We look among 15 films that contain arsenic for one with an electron affinity of 3.831 eV, within 0.040 eV. Each candidate is calculated separately with PBE in Quantum ESPRESSO 7.5. We did not relax the structures again, since they had already been relaxed with PBEsol. From earlier calculations we have the following values of band gap for the candidates.

```
candidate,crystal structure,film,band gap (eV)
Al5Sb3As2(100),I-4m2,8.5 Å,0.70
Na2Mg2SbAs(110),Pmma,9.0 Å,0.91
AlAs(11-20),wurtzite,8.0 Å,1.68
AlInAsP(11-20),R3m,8.1 Å,1.30
B3BiSbAs(11-20),P3m1,7.3 Å,0.21
Si4AsN3O2(110),–,"9 Å, As at the surface",0.88
Al2SbAs(11-20),R3m,10.5 Å,0.48
Cd2BiAs(010),–,"8 Å, Bi at the surface",0.29
GaIn2As3(010),Cc,19.0 Å,0.49
Al3Ga2AsP4(010),Cm,7.8 Å,1.25
B6As(10-11),R-3m,9.7 Å,0.20
GaAs(110),zinc blende,4.0 Å,1.52
RuAs2(010),Pnnm,12.3 Å,0.29
In5As2P3(100),I-4m2,8.4 Å,1.07
In2AsP(11-20),P3m1,8.4 Å,1.32
```

Earlier results for films that contain arsenic show that those with a larger band gap mostly have a smaller electron affinity. We use this to decide which candidate to try next.

Starting with Al3Ga2AsP4(010), we find an electron affinity of 4.275 eV. The value exceeds the target, so AlAs(11-20), with a larger band gap of 1.68 eV, comes next and gives 3.820 eV. The search ends here, since this is the crystal we wanted.